The aim is to find the share of Ga replaced by Cr at which GaN (zinc blende) has a lattice parameter a of 4.501 Å, within 0.001 Å. Method: r2SCAN in the unnamed plane-wave code. The search is limited to 0, 3.7, 6.25 and 12.5 %, as runs at other settings are not possible.

At 0 % the result is 4.498 Å.

Starting at the extreme setting left a value that is too low. Every remaining setting lies on one side. The next run uses 6.25 % and gives 4.504 Å.

A straight line through the two latest runs points to about 3.1 %. The run at 3.7 %, closest to it, gives 4.501 Å.

Close enough to the target. Search finished after three runs.

The table gives every run from this text in the order it was made.

```
share replaced (%)  a (Å)
0                   4.498
6.25                4.504
3.7                 4.501
```